Tuning the density of TiSnPb2O6 (Fm-3m) by pressure

The aim here is a density of 8.78 g/cm³ for TiSnPb2O6 (Fm-3m), accurate to 0.01 g/cm³, and the setting to vary is the pressure. All runs use SevenNet-0+D3(BJ) in SevenNet 0.13.0. We should keep in mind that runs can only be made at the following settings: 0, 1.5, 3, 4.5 and 6 GPa.

We begin at 0 GPa and obtain 8.63 g/cm³. The value so far is too low. Since pressure raises the density, the next setting should lie on the side this indicates, and so we take 3 GPa, which gives 8.78 g/cm³. That lies within the tolerance of the target, so the search ends here.